This run series determines the biaxial strain in the (001) plane at which the strain normal to the plane of AlAsO4 (I-4) reaches -0.54 %, within 0.10 %. Each run is a MACE-MPA-0+D3(BJ) calculation in MACE. Only the settings -1.6, -0.8, +0.8 and +1.6 % are available for runs.

A first calculation is made at -0.8 %. It returns 0.56 %. The value so far is too high. Since a crystal that is stretched in a plane usually gets thinner across it, the next setting is taken from the side this points to. That setting is +0.8 %. It gives -0.57 %.

This value lies within the tolerance. The search is complete after two runs. The exact target of -0.54 % corresponds to about +0.758 %, interpolated from the runs.